For NiSi (Pmmn), the lattice parameter b is to be brought to 3.2830 Å within 0.0010 Å by choosing the share of Si replaced by Al. Runs use PET-OMAD-S in UPET 0.3.1. Runs are possible only at 0, 6.25, 12.5 and 25 %.

The search begins at 12.5 %, which gives 3.2872 Å. Too high. The direction is not yet known, so a second run is made at 6.25 %. It gives 3.2824 Å. That meets the target of 3.2830 Å within the tolerance, so no further runs are needed. Interpolated between runs, the value would be exactly 3.2830 Å at about 7.03 %.